Tuning the mean nearest-neighbour distance of SrTaNb2O6 (Amm2) by biaxial strain in the (100) plane

Which biaxial strain in the (100) plane gives SrTaNb2O6 (Amm2) a mean nearest-neighbour distance of 2.0089 Å within 0.0010 Å? Calculations with LDA in the unnamed code answer this. Runs are restricted to -3, -2, -1 and 0 %, with no intermediate settings possible.

At 0 %, the first calculation yields 2.0255 Å. The current value is too high. It is known that stretching a crystal usually moves its atoms apart. Accordingly, -1 % comes next and yields 2.0176 Å.

A linear estimate from the last two points gives about -2.1 %. The closest setting available, -2 %, gives 2.0123 Å. By a linear estimate, the target lies at about -2.6 %. The next run uses -3 %, the nearest available, and gives 2.0070 Å. The search ends without a match. The results at -3 % and -2 %, which are neighbours among the available settings, bracket 2.0089 Å, yet both fall outside the tolerance. -3 % comes closest, at 2.0070 Å. Linear interpolation puts the target near -2.6 %.